Adjusting biaxial strain in the (001) plane to reach a specified volume per atom in ZnCdSe2 (Cm)

Which biaxial strain in the (001) plane gives ZnCdSe2 (Cm) a volume per atom of 24.63 Å³, to within 0.03 Å³? This is determined by calculations with PBEsol in VASP. The available settings are -2.4, -1.6, -0.8 and 0 %, and runs at any other setting are not possible.

At 0 %, the result is 25.21 Å³. Because stretching a crystal usually gives it more volume, a value that is too high calls for a move toward −1.6 %. That run gives 24.82 Å³.

From the last two runs, a linear estimate gives roughly −2.38 %. The closest setting that can be used is −2.4 %. It yields 24.63 Å³. This is within the tolerance, and the search ends after three runs.

All runs from the text above, in order of execution, are collected in the table below.

```
strain (%)  volume per atom (Å³)
0                          25.21
−1.6                       24.82
−2.4                       24.63
```